The aim is to find, among 9 crystals that contain phosphorus, one whose maximum atomic spin moment is 6.6 μB within 0.2 μB. Candidates are done one at a time, with PBE+U in VASP. For each candidate, the volume per atom is already known from earlier calculations. The values follow.

| candidate | volume per atom (Å³) |
|---|---|
| Mn2P2O7 (C2/m) | 11.93 |
| EuPt2PC (Cmcm) | 16.99 |
| EuGdP6 (C2/m) | 20.60 |
| BaCr2P2O8 (P1) | 15.35 |
| K2CoP2O7 (P-42_1m) | 15.41 |
| VTlPO4 (C2/c) | 16.10 |
| RbNiP3O9 (P-6c2) | 14.08 |
| Eu2Mn12P7 (P-6) | 13.18 |
| Gd2ZnP3 (Pnma) | 20.93 |

For crystals that contain phosphorus, earlier results link volume per atom and maximum atomic spin moment. A larger volume per atom usually comes with a larger maximum atomic spin moment. The next candidate is chosen on this basis.

The search starts with VTlPO4. The result is 2.7 μB. The result is below the target, so a crystal with a larger volume per atom comes next. This is Gd2ZnP3, with 20.93 Å³. Its result is 6.9 μB. A straight line through the last two results puts the target at a volume per atom of about 20.58 Å³. Of the candidates left, EuGdP6 is closest, at 20.60 Å³. It gives 6.9 μB. The result is above the target, so a crystal with a smaller volume per atom comes next. This is EuPt2PC, with 16.99 Å³. Its result is 6.7 μB. This is the crystal that was sought. The search ends.